From a set of 13 crystals of space group Pmm2, a crystal with a mean nearest-neighbour distance of 2.191 Å, within 0.030 Å, is to be found. For this, AM05 calculations in VASP 6.6.1 are carried out on one candidate after another. The mean atomic mass is already known for each candidate and is listed in the following table.

| candidate | mean atomic mass (u) |
|---|---|
| BaSrZr2O6 | 50 |
| Ag3Sb | 111 |
| Cd4TeSe3 | 102 |
| TaNbPtRu5 | 122 |
| BSi2N | 20 |
| Ge7Pb | 89 |
| In4BiSbP2 | 106 |
| TaNbN2 | 75 |
| Ge7Sn | 78 |
| TaNbCoRu5 | 105 |
| Au3Sb | 178 |
| BaZr2GeO6 | 49 |
| SiGe7 | 67 |

Earlier results show a trend for crystals of space group Pmm2: those with a higher mean atomic mass mostly have a larger mean nearest-neighbour distance. Candidates are chosen with this in mind.

1. The first calculation concerns BSi2N. Its mean nearest-neighbour distance comes out at 1.780 Å.
2. To bring the result up, a candidate with a higher mean atomic mass is needed. The next calculation is for SiGe7, with a mean atomic mass of 67 u, and gives 2.440 Å.
3. A straight line through the last two results puts the target at a mean atomic mass of about 49 u. Of the remaining candidates, BaZr2GeO6 comes closest (49 u), and it gives 2.122 Å.
4. The straight line defined by the two most recent results reaches the target at a mean atomic mass near 53 u. Accordingly, BaSrZr2O6 is calculated next, its mean atomic mass of 50 u being the closest among those left. The result is 2.212 Å.

The crystal thus meets the target of 2.191 Å, and the search concludes.